The aim was a band gap of 4.56 eV for ZrHfSi2O8 (I-4m2), within 0.01 eV, by varying the biaxial strain in the (001) plane. Calculations used optB88-vdW in VASP. The structures used here had been relaxed with PBE. Only -0.8, 0, +0.8 and +1.6 % are available as settings for the runs.

A first calculation at -0.8 % yields 4.76 eV. The first run, at one end of the range of settings, gave a value above the target. All remaining settings lay on one side of it. We therefore ran +0.8 % next, which gave 4.63 eV. From a straight line through the last two results, the target lies at about +1.66 %. At +1.6 %, the closest setting, the value is 4.56 eV. This lies within the tolerance, which ends the search after three runs.